Here we search for the biaxial strain in the (10-10) plane that gives AlInO3 (R3c) a minimum direct gap of 3.822 eV, with a tolerance of 0.004 eV, by running HSE06@PBE calculations in GPAW. The geometry of each crystal comes from an earlier relaxation with PBE, a separate method. Runs are available at -0.5, 0, +0.5 and +1 % and at no other settings.

Starting at 0 %, the calculation returns 3.806 eV. We are below the target, so we need a second point to see the trend. At +0.5 % we get 3.772 eV. We moved away from the target, so the next run is on the other side, at -0.5 %. The result is 3.823 eV. We are now close enough to the target of 3.822 eV, and the search is complete after three runs.

The runs described so far are summarised below, in the order in which they were done.

| strain (%) | minimum direct gap (eV) |
|---|---|
| 0 | 3.806 |
| 0.5 | 3.772 |
| -0.5 | 3.823 |